### Matching a prescribed minimum direct gap within crystals of space group P-43m

Which of 11 crystals of space group P-43m has a minimum direct gap of 4.2 eV, to within 0.1 eV? The minimum direct gap is obtained candidate by candidate from r2SCAN+D3(BJ) calculations in VASP 6.6.1. From earlier calculations, the candidates have the following values of mean nearest-neighbour distance.

| candidate | mean nearest-neighbour distance (Å) |
|---|---|
| GeBr4 | 2.2813 |
| Al3InP4 | 2.3877 |
| SiI4 | 2.4378 |
| SnBr4 | 2.4560 |
| ZrI4 | 2.6861 |
| SiBr4 | 2.1934 |
| SnCl4 | 2.2980 |
| Al3InAs4 | 2.4751 |
| Al3InSb4 | 2.6890 |
| Ga4Sb3P | 2.4965 |
| NaSrIn3P4 | 2.6412 |

For crystals of space group P-43m, previous results show a smaller minimum direct gap in most cases where the mean nearest-neighbour distance is larger. This relation directs the search.

The search begins with NaSrIn3P4, whose minimum direct gap comes out as 0.7 eV. Since the result is too low, SiBr4 is chosen next for its smaller mean nearest-neighbour distance (2.1934 Å). Its calculation yields 4.1 eV. The result matches the target of 4.2 eV within the tolerance, so this is the crystal that was looked for.